Target: a volume per atom of 7.37 Å³, within 0.40 Å³, among 9 crystals of three elements. Candidates are calculated sequentially with MACE-MPA-0 in MACE.

Each candidate's mean atomic mass has already been determined and is shown in the following table.

| candidate | structure | mean atomic mass (u) |
|---|---|---|
| MgNiH3 | cubic perovskite | 17 |
| CeFeSi | P4/nmm | 75 |
| OsAsP | Pmn2_1 | 99 |
| Zr2SiGe | Pmmm | 71 |
| Sr2ZnN2 | I4/mmm | 54 |
| Zr4CuAg | C2/m | 89 |
| CaCO3 | Ama2 | 20 |
| ZnBeO2 | Pmn2_1 | 27 |
| VHI | P6_3/mmc | 60 |

Among crystals of three elements, a higher mean atomic mass has mostly gone with a larger volume per atom in earlier results. The search uses this to decide which candidate to try.

The calculation for Zr2SiGe, the first candidate, yields a volume per atom of 18.74 Å³. The result lies above the target. We therefore move to a lower mean atomic mass and try MgNiH3 (17 u), which gives 7.43 Å³. The value is close enough to 7.37 Å³, so this is the crystal required.